Using PBEsol in VASP, we will calculate the maximum zone-centre phonon frequency without LO shift of 9 crystals of space group I-4m2 one by one until we find one at 481 cm⁻¹, allowing a deviation of 10 cm⁻¹. Before we start, let's look at the volume per atom of each candidate, as found in earlier calculations.

```
candidate   volume per atom (Å³)
Ga3P2N                      16.8
GaIn2As2P                   25.4
WMoB2                       10.2
Al2InAs2P                   23.6
ZrHfO4                      14.0
NaLiZnS2                    18.3
Be2Cd3TeS4                  21.6
In5Sb2As3                   30.7
Al3As2N                     17.7
```

For crystals of space group I-4m2, earlier results show a common pattern: when the volume per atom is larger, the maximum zone-centre phonon frequency without LO shift is mostly lower. Let's use that to pick candidates.

As a first try, WMoB2 gives 661 cm⁻¹. Because the result is too high, we choose Al3As2N, whose volume per atom of 17.7 Å³ is larger. Its result is 486 cm⁻¹. This crystal matches the target, which ends the search after two runs.